**Which biaxial strain in the (001) plane sets the volume per atom of Pd (fcc) to a given value**

Target: volume per atom of Pd (fcc) equal to 14.494 Å³ within 0.010 Å³, varying biaxial strain in the (001) plane. Method PBEsol, code GPAW 26.7.0. The setting can only take the values -2, -1, 0, +1 and +2 %.

A first run at 0 % yields 14.568 Å³.

The value so far is too high. Since stretching a crystal usually gives it more volume, the next setting to try is -1 %, which gives 14.489 Å³.

The target was 14.494 Å³, and this result is within the tolerance, which ends the search.